At which strain along [010] under uniaxial stress does the band gap of SiGeO4 (Cmmm) reach 2.507 eV, within 0.010 eV? PBEsol calculations in FLEUR MaX-R8.1 answer this. The crystal structures were relaxed with PBE beforehand. Calculations are available only at the following settings: 0, +1, +2 and +3 %.

Starting at 0 %, the value comes out as 2.661 eV.

Because the first setting lay at the limit of the range and the value came out too high, only one side is left to search. The run at +1 % gives 2.579 eV.

A linear estimate from the last two runs points to about +1.9 %. The closest setting available is +2 %, which gives 2.502 eV.

The target of 2.507 eV is thus met within the tolerance, and the search stops here.